The question is which of 11 crystals of three elements reaches a mean nearest-neighbour distance of 2.6271 Å within 0.0400 Å. Each candidate gets its own r2SCAN calculation in VASP.

Each candidate is listed with its mean atomic mass, known beforehand.

```
candidate	structure	mean atomic mass (u)
Ni3RuSi8	P4/mmm	41.8
Al7As6P	R3m	47.8
RbSrAu10	P6/mmm	178.6
Ga2SbP	P-4m2	73.0
CoSnO3	R-3	45.1
Si3SnC4	Amm2	31.4
Y2Sc3N5	R-3m	38.3
Hf5Si4N	R-3m	101.9
SnSiO4	P2_1/c	35.1
GdNiSb	half-Heusler	112.6
InTlSe2	R3m	119.3
```

In earlier results for crystals of three elements, the mean atomic mass and the mean nearest-neighbour distance mostly rise together, with a higher mean atomic mass usually meaning a larger mean nearest-neighbour distance. This guides my choice.

The first candidate is Ga2SbP, and its mean nearest-neighbour distance comes out as 2.4677 Å. The value falls short, so the next candidate is Hf5Si4N, with the higher mean atomic mass of 101.9 u. I get 2.5620 Å. Going by a straight line through the last two results, the target lies near a mean atomic mass of 121.9 u. The closest remaining candidate is InTlSe2, at 119.3 u, which gives 2.9081 Å. The last two results define a straight line that reaches the target at a mean atomic mass of about 105.2 u. Of the candidates not yet calculated, GdNiSb (112.6 u) is closest, and its result is 2.7619 Å. The search did not reach 2.6271 Å. Based on what I have computed and on the rule behind the search, the mean atomic mass should be somewhere between 101.9 u and 112.6 u. None of the untested candidates lies in that range. My closest result is 2.5620 Å, which I obtained for Hf5Si4N.